In this protocol the pressure is varied until the minimum direct gap of KAgBr2 (P-3m1), calculated with r2SCAN in GPAW, matches 3.019 eV within 0.009 eV. The setup permits computations at 0, 1, 2 and 3 GPa, and no further settings are included in the series.

Starting at 0 GPa, we obtain 2.948 eV.

The extreme setting used in the first run produced a value that was too low, which leaves only one side of the range open. The run with 1 GPa follows and gives 3.013 eV. This lies within the tolerance around the target of 3.019 eV, so the search ends here after two runs.